Calculations with PBEsol in the unnamed plane-wave code are used to locate the biaxial strain in the (001) plane at which La (fcc) has a density of 7.128 g/cm³, within 0.020 g/cm³. Calculations are available only at -2, -1, 0, +1 and +2 %.

The search starts at 0 %, where the result is 6.925 g/cm³. It is known that stretching a crystal usually lowers its density. Given a result that is too low, the search continued with -1 %, which gave 7.022 g/cm³. From a linear estimate through the last two points, the target lies at about -2.1 %. The next run therefore uses -2 % and gives 7.116 g/cm³. The result is close enough to 7.128 g/cm³ to lie within the tolerance, so the search stops here.